# Searching crystals of space group C2 for a given density

The question is which of 12 crystals of space group C2 has a density of 6.45 g/cm³, within 0.20 g/cm³. I calculated the density with PET-OMat-S in UPET, one candidate at a time.

For each candidate, the mean atomic mass is already available:

```
candidate,mean atomic mass (u)
KCrAs2O7,32.08
Al2GaIn5S8,59.64
Al2GaIn5Te8,107.41
SiSn3S8,53.39
NbNiSi2Ge2,58.84
ZrHf3Si6Ge2,78.37
Al7As4P3,41.53
Ti2GaSeS2,51.42
Al2GaIn5Se8,83.10
Ga4Co6GeSn3,75.80
Al6Sb2As3P,55.10
Al3Ga2P5,37.53
```

Among crystals of space group C2, the earlier data show mean atomic mass and density mostly rising together: a higher mean atomic mass usually means a higher density. The choice of candidates follows that.

Starting with ZrHf3Si6Ge2, the calculated density is 7.75 g/cm³. Since the result is above the target, I picked a crystal with a lower mean atomic mass, NbNiSi2Ge2 with 58.84 u, and got 6.54 g/cm³. This one meets the target of 6.45 g/cm³, so the search ends here after two runs.